The aim is to identify which of 13 crystals of space group Amm2 that contain silver has a bulk modulus of 63 GPa, within 4 GPa. The bulk modulus is calculated for one candidate at a time, using PET-OMat-S in UPET 0.3.1. The table below lists the previously calculated volume per atom for each of the candidates.

```
candidate	volume per atom (Å³)
Ni2CuAg	12.701
Mg5Ag3	19.639
Co2CuAg3Sn2	16.518
AgAu2Pd2Pt	16.574
Cu2AgSn	16.269
Zr2CoAg	18.589
AlGa7Ag4	20.057
Ni2CuAg3Sn2	16.358
GaCuAg5Sn	17.750
Ni5AgSn2	13.867
Al2NiCu2Ag3	14.615
LiNi2Ag3H4	10.283
Mg6AgSb	22.259
```

Earlier results for crystals of space group Amm2 that contain silver show that those with a larger volume per atom mostly have a lower bulk modulus. This relation is used to guide the choice of candidates.

The first candidate is Zr2CoAg, whose bulk modulus comes out as 110 GPa.

The target has been exceeded, which calls for a larger volume per atom. The next candidate is Mg6AgSb, with 22.259 Å³, and the result is 36 GPa.

Fitting a straight line to the last two points gives a volume per atom of roughly 20.920 Å³ for the target. Among the candidates left, AlGa7Ag4, with 20.057 Å³, is closest. Its result is 64 GPa.

This is the crystal that was sought, and the search concludes here.